The goal is a band gap of 1.26 eV for SnO2 (rutile), within 0.03 eV. We change the biaxial strain in the (100) plane and calculate the band gap with PBEsol, using the unnamed plane-wave code. The available settings are -3.6, -2.4, -1.2 and 0 %. No other values can be used.

The search starts at −3.6 %, with a result of 1.49 eV. The first setting was at the edge of the range. Its result is too high. The remaining settings all lie on one side of it. Next comes −1.2 %, which gives 1.07 eV. From the last two runs, a straight line points to about −2.3 %. We use −2.4 %, the nearest available setting. The result is 1.27 eV. That meets the target of 1.26 eV. No more runs are needed.